# The share of O replaced by N at which MgZnO2 (P-6m2) reaches a given lattice parameter a

For MgZnO2 (P-6m2), which share of O replaced by N gives a lattice parameter a of 3.495 Å, within 0.002 Å? Each run is a MACE-MPA-0 calculation in MACE. Only the following settings are available: 0, 6.25, 12.5 and 25 %.

Start at 6.25 %. Result: 3.501 Å. The result exceeds the target. To find the direction, a second run is made at 25 %. Result: 3.559 Å. Reverse the direction. The run at 0 % gives 3.495 Å. This lies within the tolerance. The search ends.